### Matching a wanted density within a set of crystals of space group Pmm2

The task is to find a crystal with a density of 5.6 g/cm³, within 0.1 g/cm³. There are 10 crystals of space group Pmm2 to choose from. We calculate them one by one with PW91 in SIESTA. For each candidate we already know the mean atomic mass:

| candidate | mean atomic mass (u) |
|---|---|
| MnFe3 | 55.6 |
| Sr2NbBiO6 | 57.3 |
| LiHf2InO6 | 57.5 |
| SrCaHfTiO6 | 45.0 |
| TaWSiGe | 116.4 |
| LiHf2GaO6 | 53.0 |
| LiHf2AlO6 | 48.7 |
| HfTi2Pb3O9 | 69.3 |
| KScHf2O6 | 53.7 |
| Mg4TeSe2S | 51.9 |

Earlier results hold a useful hint for crystals of space group Pmm2. Those with a higher mean atomic mass tend to have a higher density. So the mean atomic mass guides the search.

1. We start with TaWSiGe. The result is 11.9 g/cm³.
2. The result is too high. A crystal with a lower mean atomic mass should help. We choose LiHf2InO6, at 57.5 u, and get 6.5 g/cm³.
3. Linear estimate puts the mean atomic mass at about 47.7 u, so LiHf2AlO6 (48.7 u) is next. It gives 6.3 g/cm³.
4. This is too high. So we pick a crystal with a lower mean atomic mass: SrCaHfTiO6, with 45.0 u. It gives 5.6 g/cm³.

With this crystal the search is complete.